### Pressure needed for a chosen mean nearest-neighbour distance in Ga2TeS (P4/mmm)

Question: at which pressure does the mean nearest-neighbour distance of Ga2TeS (P4/mmm) reach 2.739 Å, within 0.002 Å? We answer this with PBEsol calculations in VASP. Runs are only possible at 0, 1, 2 and 4 GPa.

We start at 0 GPa. The result is 2.765 Å. The search stands at a value that is too high. It is known that pressure usually brings the atoms closer together. Following that, the next setting is 1 GPa. It gives 2.751 Å. A straight line through the last two points hits the target near 1.9 GPa. Running at 2 GPa, the closest setting, gives 2.739 Å. That is within the tolerance of the target. The search ends here.

This table gathers all runs described so far. Each row is one run, in order.

\begin{tabular}{lr}
\hline
pressure (GPa) & mean nearest-neighbour distance (Å) \\
\hline
0 & 2.765 \\
1 & 2.751 \\
2 & 2.739 \\
\hline
\end{tabular}